# The biaxial strain in the (100) plane required for a prescribed in-plane stress in MgZnO2 (I-42d)

Using VASP 6.6.1 at the PBEsol level, I search for the biaxial strain in the (100) plane that brings the in-plane stress of MgZnO2 (I-42d) to 0.879 GPa, with a tolerance of 0.100 GPa. Calculations were feasible at -1, -0.5, +0.5 and +1 % and at no other setting.

At -1 %, the first calculation yields -1.024 GPa. At this point my result was too low. It is known that more stretching needs more tensile stress, so the next setting I chose was +0.5 %, and it yielded 0.450 GPa. The last two runs, joined by a straight line, put the target at roughly +0.94 %. At +1 %, the nearest available setting, I find 0.892 GPa. This matches the target of 0.879 GPa within the tolerance, so I stopped the search after three runs.